This memo describes a search for the pressure at which ZrTi5 (P-6m2) has a density of states near the Fermi level of 0.81 states/eV per atom, with a tolerance of 0.01 states/eV per atom. The calculations use r2SCAN in VASP. Only the following settings can be evaluated: 0, 5, 10 and 20 GPa.

The first run, at 0 GPa, gives 0.88 states/eV per atom.

With the first run at the limit of the range giving too high a value, the remaining settings all lie on one side of it. Of these, 5 GPa is taken next. The result is 0.84 states/eV per atom.

A straight line through the last two runs reaches the target at about 8.7 GPa. The nearest available setting is 10 GPa, which gives 0.81 states/eV per atom.

This meets the tolerance, and the search is complete after three runs.